We sought the biaxial strain in the (0001) plane at which the volume per atom of WMoSe4 (P-6m2) reaches 21.797 Å³, within 0.080 Å³, using PET-MAD-S 1.6+D3(BJ) calculations in UPET. Runs are available at -1.5, 0, +1.5 and +3 % and at no other settings.

The first run, at +1.5 %, gives 21.288 Å³. Because stretching a crystal usually gives it more volume, a result that is too low points towards +3 %. The calculation at that setting gives 21.816 Å³. With the target of 21.797 Å³ now matched within the tolerance, the search ends after two runs.